Which of the crystals of space group P4/mmm that contain aluminium has the wanted density of states near the Fermi level

We searched 10 crystals of space group P4/mmm that contain aluminium for one with a density of states near the Fermi level of 0.595 states/eV per atom, within 0.020 states/eV per atom, computing the density of states near the Fermi level of each candidate in turn with r2SCAN+rVV10 in VASP 6.6.1. The mean nearest-neighbour distance of every candidate is available from earlier calculations and is collected here.

```
candidate,mean nearest-neighbour distance (Å)
TaAlRu2,2.653
TiTaAl2,2.819
AlCu,2.567
GaAlAs2,2.630
Al2Cu,2.486
MnAl,2.629
TiAl,2.810
TiNbAl2,2.821
AlInAs2,2.736
TiAl2Mo,2.748
```

Earlier results for crystals of space group P4/mmm that contain aluminium show that those with a larger mean nearest-neighbour distance mostly have a higher density of states near the Fermi level, which guides the choice among these candidates. A first calculation for AlCu yields a density of states near the Fermi level of 0.269 states/eV per atom. The result is under the target, so the next choice was AlInAs2, with its larger mean nearest-neighbour distance of 2.736 Å. It gives 0.487 states/eV per atom. Joining the last two results by a straight line suggests a mean nearest-neighbour distance of roughly 2.820 Å. The closest remaining candidate is TiTaAl2, at 2.819 Å, which yields 0.565 states/eV per atom. Since the result is too low, we chose TiNbAl2, whose mean nearest-neighbour distance is larger at 2.821 Å, and obtained 0.587 states/eV per atom. That is close enough to the target, 0.595 states/eV per atom, and the search ends with this crystal after four runs.